Which of 13 crystals that contain selenium has an effective hole mass of 0.221 mₑ, within 0.050 mₑ? The effective hole mass is calculated for one candidate at a time with rev-vdW-DF2 in VASP.

Earlier calculations give the following minimum direct gaps for the candidates.

```
candidate    structure  minimum direct gap (eV)
Sn6SeO5           Amm2                     1.01
SeI2            rutile                     0.86
Bi6Te7Se2         C2/m                     0.31
In4TeSeS2           Cm                     0.36
W3MoTeSe7         P3m1                     0.99
WMoTe3Se        P2_1/m                     0.89
Bi2TeSe2          R-3m                     0.52
WMoTeSe3          C2/m                     1.05
WMo3Se8           Pmm2                     1.11
Al8Te2Se3S3         Cm                     1.21
Ga2Se5            C2/m                     1.37
GeBi2Te3Se         R3m                     0.32
Pb2SeS          P4/nmm                     0.33
```

Candidates are selected according to a trend among crystals that contain selenium: earlier results show that a larger minimum direct gap mostly goes with a larger effective hole mass.

The first candidate, Al8Te2Se3S3, gives an effective hole mass of 0.644 mₑ. Too high, so the search turns to a smaller minimum direct gap, choosing SeI2 (0.86 eV), which gives 0.862 mₑ. With SeI2 the result moved away from the target, so minimum direct gap is an imperfect guide. To lower the result, In4TeSeS2, with a smaller minimum direct gap of 0.36 eV, is calculated next: 0.156 mₑ. Too low, so the search turns to a larger minimum direct gap, choosing Bi2TeSe2 (0.52 eV), which gives 0.176 mₑ. This meets the target of 0.221 mₑ within the tolerance, so the crystal is the one looked for.